Calculations with VASP, using PBEsol, are performed candidate by candidate in order to find which of 12 crystals that contain zinc has a formation energy of -1.4099 eV/atom, within 0.0800 eV/atom. The mean nearest-neighbour distance of every candidate is already known from previous calculations. The values are as follows.

| candidate | mean nearest-neighbour distance (Å) |
|---|---|
| Ba2ZnO3 (C2/c) | 2.20 |
| ZnCoS2 (Cm) | 2.22 |
| ZnAlGaSiAs4 (I-4) | 2.40 |
| ZnCdGe4O10 (Amm2) | 1.87 |
| ZnCu2GeS4 (I-42m) | 2.27 |
| Zn6CdO7 (Imm2) | 1.99 |
| MnZnC2O6 (R-3) | 1.46 |
| TiZnPd2 (P4/mmm) | 2.68 |
| MgZnCd2F8 (Immm) | 2.04 |
| MgZn2Cd2O5 (Cm) | 2.01 |
| Ba2ZnMoO6 (Fm-3m) | 2.13 |
| ZnIn2Te2Se2 (C2) | 2.57 |

Which candidate to try is decided with reference to crystals that contain zinc, for which earlier work shows that a larger mean nearest-neighbour distance is mostly accompanied by a higher formation energy.

Starting with ZnCoS2, one obtains a formation energy of -0.4589 eV/atom. As the result exceeds the target, the next candidate should have a smaller mean nearest-neighbour distance. ZnCdGe4O10, with 1.87 Å, yields -1.5626 eV/atom. Of the candidates not yet calculated, Zn6CdO7, with a mean nearest-neighbour distance of 1.99 Å, lies nearest to the linear estimate of 1.92 Å. It gives -1.4061 eV/atom. This is the crystal that was looked for, and no further candidates need be examined.